**Which share of Br replaced by I gives CsAuBr3 (I4/mmm) the wanted density**

At which share of Br replaced by I does CsAuBr3 (I4/mmm) reach a density of 5.115 g/cm³, to within 0.009 g/cm³? This is settled by PBE calculations run in GPAW. Runs can be done at 0, 33.3, 50, 83.3 and 100 % only.

At 50 %, the first calculation returns 5.172 g/cm³. The value lies above the target. Since one run cannot tell which direction helps, a second is made at 83.3 %, with 5.222 g/cm³.

A straight line through the last two runs reaches the target near 12 %. The nearest available setting is 0 %, which gives 5.089 g/cm³. Bracketed by 0 % and 50 %. Next is 33.3 %, which sits between them, with 5.135 g/cm³. Search ends without a match. The target of 5.115 g/cm³ lies between the results for 0 % and 33.3 %, which are neighbouring settings, but neither is within tolerance. Closest is 33.3 % at 5.135 g/cm³. A straight line between the two results reaches the target at about 19 %.

Runs so far, in chronological order:

| share replaced (%) | density (g/cm³) |
|---|---|
| 50 | 5.172 |
| 83.3 | 5.222 |
| 0 | 5.089 |
| 33.3 | 5.135 |